**Tuning the density of Mg2ZnO3 (Immm) by biaxial strain in the (001) plane**

At what biaxial strain in the (001) plane is the density of Mg2ZnO3 (Immm) equal to 4.574 g/cm³, within 0.020 g/cm³? CHGNet 0.3.0+D3(BJ) calculations in the chgnet package give the answer. The available settings are 0, +1.5, +3 and +4.5 %, and no others can be run.

First run: +1.5 %, result 4.626 g/cm³. +4.5 % comes next, because stretching a crystal usually lowers its density and the value so far is too high. It gives 4.451 g/cm³. A straight line through the two latest runs points to about +2.4 %. The run at +3 %, closest to it, gives 4.541 g/cm³. Neither neighbour is within the tolerance: +1.5 % and +3 % bracket 4.574 g/cm³ but both miss. Closest: +3 %, at 4.541 g/cm³. A straight line between the two gives roughly +2.4 %.